## A survey of crystals with the rock-salt structure in search of a wanted lattice parameter a

Which of 11 crystals with the rock-salt structure has a lattice parameter a of 4.06 Å, within 0.09 Å? We answer this by calculating candidates one by one with PET-OMat-S+D3(BJ) in UPET. The following table gives the known mean atomic mass for every candidate.

```
candidate  mean atomic mass (u)
SrSe                      83.30
BaSe                     108.15
ScN                       29.48
CsF                       75.95
CsBr                     106.41
CaS                       36.07
CaSe                      59.52
MgSe                      51.64
NaBr                      51.45
NaF                       20.99
AlN                       20.49
```

Earlier results for crystals with the rock-salt structure show that those with a higher mean atomic mass mostly have a larger lattice parameter a. This guides the choice of the next candidate.

1. We begin with NaF, which gives 4.62 Å.
2. Being above the target, this points to a lower mean atomic mass, so we try AlN at 20.49 u. It yields 4.03 Å.

This is the crystal that was sought, so the search ends here.